## Finding the pressure at which MgSe (rock salt) has the desired band gap

For MgSe (rock salt), the pressure is sought at which the band gap equals 2.907 eV to within 0.010 eV. The calculations use G0W0@LDA in ABINIT 10.8.3. The crystal structures had been relaxed beforehand with a different method, PBEsol. The available settings are limited to 0, 1.5, 3, 4.5 and 6 GPa, and no runs can be made at other values.

The first run, at 0 GPa, gives 2.708 eV. Since the first run was made at an extreme setting and returned a value that was too low, the search can continue in one direction only. The next run used 3 GPa and gave 2.814 eV. A straight line through the last two runs reaches the target at about 5.6 GPa. The nearest setting available is 6 GPa, which gives 2.901 eV. Since this is within the tolerance, the search is closed, having taken three runs in total.

The following table gives every run described so far, in order of execution.

| pressure (GPa) | band gap (eV) |
|---|---|
| 0 | 2.708 |
| 3 | 2.814 |
| 6 | 2.901 |